The aim is to identify, among 13 crystals that contain aluminium, a crystal with a shear modulus within 4.00 GPa of 32.76 GPa. The shear modulus is obtained with PET-OMat-S in UPET 0.3.1 for a single candidate at a time. Previous calculations have established the volume per atom of all candidates. The values are collected in the table that follows.

<table>
<tr><th>candidate</th><th>structure</th><th>volume per atom (Å³)</th></tr>
<tr><td>Al5As2P3</td><td>Cm</td><td>21.9</td></tr>
<tr><td>Sc3AlGe</td><td>Pm-3m</td><td>25.4</td></tr>
<tr><td>LuMgAl3In3</td><td>P-4m2</td><td>21.4</td></tr>
<tr><td>NbAlCuRh</td><td>P4mm</td><td>14.5</td></tr>
<tr><td>Al6AsP2N3</td><td>P31m</td><td>15.6</td></tr>
<tr><td>Al5RhWMo</td><td>P4/mmm</td><td>15.1</td></tr>
<tr><td>Ti4AlCdC2</td><td>P-6m2</td><td>14.6</td></tr>
<tr><td>Mn2AlCo4Ge</td><td>P4/mmm</td><td>11.6</td></tr>
<tr><td>AlMoN2</td><td>P-3m1</td><td>9.3</td></tr>
<tr><td>AlCo2Mo</td><td>Cmmm</td><td>12.5</td></tr>
<tr><td>Al2InSb3</td><td>P3m1</td><td>32.2</td></tr>
<tr><td>Ti2AlPt2P</td><td>R3m</td><td>17.5</td></tr>
<tr><td>Sc2AlGaN4</td><td>P-1</td><td>10.4</td></tr>
</table>

For crystals that contain aluminium, previous results indicate that the shear modulus is mostly lower where the volume per atom is larger. The choice of the next candidate is based on this trend.

For AlCo2Mo, the first candidate, the calculation yields 61.56 GPa. The value lies above the target. The search therefore turns to Al6AsP2N3, whose volume per atom of 15.6 Å³ is larger, and obtains 57.50 GPa. Since the value is too high, Ti2AlPt2P is calculated next, its volume per atom (17.5 Å³) being larger. The result is 49.11 GPa. On a linear estimate from the two most recent results, the target corresponds to a volume per atom near 21.2 Å³. The closest remaining candidate is LuMgAl3In3, at 21.4 Å³. Its result is 19.81 GPa. The search ends without a match. From the results so far and the rule that guided the search, the wanted crystal should have a volume per atom between 17.5 Å³ and 21.4 Å³. None of the untried candidates falls in that range. The closest result was that of LuMgAl3In3, at 19.81 GPa.